For Zr2Hf3O10 (R-3m), we searched for the pressure that brings the band gap to 3.515 eV, allowing a deviation of 0.007 eV, using PBE as implemented in SIESTA. All structures were taken from an earlier relaxation with PBEsol. Runs are available at 0, 4, 8, 12 and 16 GPa and at no other settings.

Our first calculation was done at 8 GPa. It yields 3.554 eV. This is too high. We needed a second point to see which direction helps and chose 12 GPa, which gives 3.587 eV.

Following a straight line through the two most recent runs, we expect the target around 3.3 GPa. At 4 GPa, the nearest available setting, we obtain 3.518 eV. This is close enough to 3.515 eV to satisfy the tolerance, and the search stops at this point.